This protocol describes a search for the pressure at which the lattice parameter b of HfTi2O6 (C222) equals 10.32 Å within 0.01 Å. All runs use PBE in Quantum ESPRESSO. For this question, only the settings 0, 1, 2 and 4 GPa are open to us in the runs.

We start at 2 GPa and obtain 10.26 Å.

Known from physics: pressure usually shortens the lattice parameters. With the current value too low, the search moves to 0 GPa and obtains 10.37 Å.

Drawing a straight line through the last two results, we expect the target near 0.9 GPa. The closest setting we can use is 1 GPa. It gives 10.32 Å.

The target is reached within the tolerance after three runs, and the search is complete.